### Tuning the mean nearest-neighbour distance of InP (zinc blende) by shear strain between [110] and [001]

The question is at which shear strain between [110] and [001] the mean nearest-neighbour distance of InP (zinc blende) reaches 2.537 Å, within 0.001 Å. Calculations with PBEsol in VASP answer it. Runs are available only at 0, +1.2, +2.4 and +3.6 %.

At 0 %, the first run gives 2.546 Å. The starting setting was the most extreme one available. Its value exceeded the target. Settings on the far side do not exist, so the search moved the other way. With +2.4 %, the value is 2.537 Å. The search finished after two runs. The last result is within the tolerance.